# Tuning the energy above the undeformed crystal of AgInTe2 (chalcopyrite) by varying the shear strain ε_xz

The task is to find the shear strain ε_xz that gives AgInTe2 (chalcopyrite) an energy above the undeformed crystal of 3.3 meV/atom within 0.1 meV/atom. Each run is a PBE calculation in the unnamed code. Runs are restricted to the following settings: +0.8, +1.2, +1.6 and +2 %.

A first calculation at +0.8 % returns 0.5 meV/atom. So far the value is too low. The next setting follows from the fact that the energy rises as the crystal is deformed further, which points to +1.6 %. Its result is 2.1 meV/atom. That moved toward the target without reaching it, so the next run is at +2 %. It gives 3.3 meV/atom. That result is within the tolerance of the target, which ends the search.

The runs from the description above, listed in the order they were done:

| strain (%) | energy above the undeformed crystal (meV/atom) |
|---|---|
| 0.8 | 0.5 |
| 1.6 | 2.1 |
| 2 | 3.3 |